Screening crystals of space group I4/mmm by mean nearest-neighbour distance

Question: which of 10 crystals of space group I4/mmm has a mean nearest-neighbour distance of 2.51 Å, within 0.03 Å? We calculate the mean nearest-neighbour distance one candidate at a time, using rMS-RPBEl in VASP.

The table below gives the known mean atomic mass of each candidate.

| candidate | mean atomic mass (u) |
|---|---|
| Ca2SiO4 | 25 |
| Bi2SeO2 | 106 |
| Ag3Pt | 130 |
| PtRh3 | 126 |
| MoSi2 | 51 |
| Ba2SiO4 | 52 |
| FeO | 36 |
| Sr2SiO4 | 38 |
| NbSi2 | 50 |
| Pt3Mo | 170 |

The choice is guided by earlier results for crystals of space group I4/mmm. They show that a higher mean atomic mass mostly comes with a larger mean nearest-neighbour distance.

The search begins with Ba2SiO4, which gives 2.08 Å.

Too low. We move to a higher mean atomic mass and try Bi2SeO2 (106 u). The result is 2.53 Å.

This crystal meets the target of 2.51 Å within the tolerance. We stop here, after two runs.